**Finding the pressure that gives Si (diamond) the wanted lattice parameter a**

Using PBEsol in Quantum ESPRESSO 7.5, we look for the pressure at which Si (diamond) reaches a lattice parameter a of 5.30 Å, allowing 0.01 Å either way. Runs can only be done at the following settings: 0, 2, 4, 6 and 8 GPa.

The first run, at 0 GPa, gives 5.43 Å. The value so far is too high. Since pressure usually shortens the lattice parameters, the next setting to try is 4 GPa, and it gives 5.36 Å. A linear estimate based on the last two runs lands at about 7.4 GPa. The run at the nearest setting, 8 GPa, gives 5.30 Å. This is close enough to the target of 5.30 Å, which ends the search after three runs.